At which strain along [1-100] under uniaxial stress does the minimum direct gap of ZnS (R3m) reach 2.118 eV, within 0.008 eV? Calculations with PBEsol in the unnamed code answer this. Runs are available only at -4.5, -3, -1.5 and 0 %.

The first run, at 0 %, gives 2.140 eV.

Since the first run was already at an end of the range and came out too high, all remaining settings lie on one side. -1.5 % is next and gives 2.098 eV.

The target of 2.118 eV falls between the results for -1.5 % and 0 %, two adjacent settings, and neither result is within tolerance. So no setting fits. The closest is -1.5 % (2.098 eV), and a straight line between the two meets the target at roughly -0.8 %.